**Finding a crystal with a target band gap among crystals that contain zinc**

We search 11 crystals that contain zinc for a band gap of 1.617 eV, allowing 0.100 eV. The band gap of each candidate is computed separately with revPBE in FLEUR. Structures used here come from earlier relaxations with PBEsol.

The known mean atomic mass of all candidates is listed in the following table.

| candidate | structure | mean atomic mass (u) |
|---|---|---|
| ZnSe | P4_2/mnm | 72.18 |
| RbZnF3 | cubic perovskite | 41.57 |
| YZn | CsCl type | 77.14 |
| ZnAu3 | Cu3Au type | 164.07 |
| ErZn | CsCl type | 116.32 |
| Mg3ZnO4 | P4/mmm | 25.29 |
| CaZn2As2 | P-3m1 | 64.14 |
| ZnO | wurtzite | 40.69 |
| Zn2HgTe2S | P3m1 | 103.10 |
| ZnInGe | half-Heusler | 84.28 |
| ZnTe | wurtzite | 96.49 |

The choice is guided by earlier results for crystals that contain zinc: where the mean atomic mass is higher, the band gap is mostly smaller. We begin with ErZn, which gives 0.000 eV. The result falls short of the target. We move to a lower mean atomic mass and take ZnSe (72.18 u), which yields 1.617 eV. This crystal falls within the tolerance and is therefore the match. The search took two runs.